Search among 10 crystals of space group Cmmm for a density of 6.41 g/cm³, tolerance 0.40 g/cm³. Each candidate run separately with PET-MAD-S 1.6 in UPET.

Table of candidates with their known mean atomic mass:

```
candidate  mean atomic mass (u)
Ge3SnO8                      39
Pd2PbO3                      78
TaNbSi2                      83
K4Br3Cl                      54
TiAl2                        34
Sc2AlInN4                    36
La2ScTaO7                    56
TaW4Mo3                     151
Hf3MoN4                      86
W2MoS8O                      61
```

Earlier results on crystals of space group Cmmm: mean atomic mass and density mostly rise together. A higher mean atomic mass usually means a higher density. This guides which candidate to try.

Started with TiAl2. Got 3.59 g/cm³. This is below the target, so a crystal with a higher mean atomic mass is next: La2ScTaO7, with 56 u. It gives 6.56 g/cm³. This is the one. We stop here.